The task is to find, among 16 crystals of space group I4/mmm, one whose phonon-limited resistivity at 300 K is 14.4 μΩ cm to within 1.0 μΩ cm. Each candidate is calculated separately with PBEsol in the unnamed plane-wave code.

The Drude plasma energy of the candidates, from earlier calculations, is as follows.

| candidate | Drude plasma energy (eV) |
|---|---|
| TaW2 | 6.92 |
| Nb2Ru | 5.81 |
| BaAl4 | 3.87 |
| Hf2TaC3 | 5.64 |
| LaCo2Ge2 | 3.83 |
| YAg2B2C | 4.96 |
| HfAl2 | 5.26 |
| Au3Pt | 6.80 |
| Al4Pt | 7.40 |
| ZrCo2Si2 | 4.40 |
| TiIr3 | 5.12 |
| CuAg2 | 8.65 |
| HfAu2 | 2.92 |
| CuPt2 | 6.59 |
| LuNi2B2C | 4.68 |
| Ti2Cd | 3.38 |

Earlier results for crystals of space group I4/mmm show that those with a higher Drude plasma energy mostly have a lower phonon-limited resistivity at 300 K. This guides the choice.

The search starts with YAg2B2C, which gives 18.6 μΩ cm.

The value exceeds the target, which points to a crystal with a higher Drude plasma energy. HfAl2 has 5.26 eV, and its calculation gives 17.3 μΩ cm.

Since the value is too high, we choose Hf2TaC3, whose Drude plasma energy is higher, at 5.64 eV. Its result is 14.7 μΩ cm.

This is the crystal we were looking for, so the search ends here.